For Al5GaAs6 (Pmm2), the share of As replaced by Sb is to be found at which the lattice parameter b comes to 12.05 Å, with a tolerance of 0.05 Å. The runs are done with r2SCAN in VASP 6.6.1. The runs are restricted to 0, 33.3, 66.7, 83.3 and 100 %.

A first run at 83.3 % gives 12.94 Å. The result is too high, and the direction cannot be told from a single run. At 100 %, 13.11 Å is then found. The last step went the wrong way, so 66.7 %, on the other side, is tried next. It gives 12.76 Å. The search is continued in the same direction, to 33.3 %. This gives 12.40 Å. About 1 % is obtained as a linear estimate from the last two runs. 0 % is the nearest setting available, and 12.05 Å is found there. With this, the target of 12.05 Å is met within the tolerance, and the search is ended.